### Search over biaxial strain in the (0001) plane for a target volume per atom in ZrHfS4 (P-3m1)

Calculations with PBE+D3(BJ) in VASP 6.6.1 serve to locate the biaxial strain in the (0001) plane at which ZrHfS4 (P-3m1) reaches a volume per atom of 21.910 Å³, within 0.060 Å³. The available settings were limited to -1.6, -0.8, 0, +0.8 and +1.6 %.

A first run is made at 0 % and gives 21.654 Å³. The value so far is too low. Since stretching a crystal usually gives it more volume, the next setting is +1.6 %, which gives 22.198 Å³.

A straight line through the last two runs reaches the target at about +0.75 %. The nearest available setting is +0.8 %, which gives 21.924 Å³. That result lies close enough to 21.910 Å³, so no further run is needed.